Which of 9 sheets that contain germanium has a minimum direct gap of 2.445 eV, within 0.060 eV? We calculated the minimum direct gap with rev-vdW-DF2 in Quantum ESPRESSO, one candidate at a time. The following table gives the mean nearest-neighbour distance of the candidates, taken from earlier calculations.

| candidate | form | mean nearest-neighbour distance (Å) |
|---|---|---|
| Sc2Ge2Se5 | single layer | 2.717 |
| AlGe2SbS5 | single layer | 2.600 |
| ZnGeCl6 | single layer | 2.347 |
| GeP | 2 layers | 2.364 |
| ScGeSbTe4 | single layer | 2.929 |
| Ge2BiSbS5 | single layer | 2.709 |
| GeBi2Te4 | parallel, Te over Te | 3.038 |
| GeC | single layer | 1.861 |
| GeSnSe2S2 | single layer | 2.536 |

The choice of candidates was guided by earlier results for sheets that contain germanium, in which a larger mean nearest-neighbour distance mostly goes with a smaller minimum direct gap. The search started with GeBi2Te4, whose minimum direct gap comes out as 0.988 eV. To raise the result, we selected a crystal with a smaller mean nearest-neighbour distance: ZnGeCl6, at 2.347 Å. Its calculation yields 2.409 eV. The result lies within the tolerance, and this crystal is therefore the one sought.